## Searching among crystals with the rock-salt structure for a wanted maximum zone-centre phonon frequency without LO shift

In this part I wanted to find out which of 10 crystals with the rock-salt structure has a maximum zone-centre phonon frequency without LO shift of 174.4 cm⁻¹, within 7.0 cm⁻¹. I calculated the maximum zone-centre phonon frequency without LO shift for one candidate at a time with MACE-MPA-0 in MACE.

Earlier calculations give the volume per atom for every candidate. I list them below.

```
candidate  volume per atom (Å³)
YS                        21.25
RbCl                      37.01
CeTe                      32.18
KCl                       32.71
AlAs                      18.35
TaO                       11.09
MgSe                      20.80
NaCl                      23.31
ThS                       23.44
CsCl                      43.71
```

I chose the next candidate based on earlier results for crystals with the rock-salt structure, where a larger volume per atom usually comes with a lower maximum zone-centre phonon frequency without LO shift. I started with NaCl, which gave 145.8 cm⁻¹. To bring the result up, I went to AlAs, which has a smaller volume per atom (18.35 Å³). Its result was 173.8 cm⁻¹. This crystal is the one I was looking for, so the search ended there.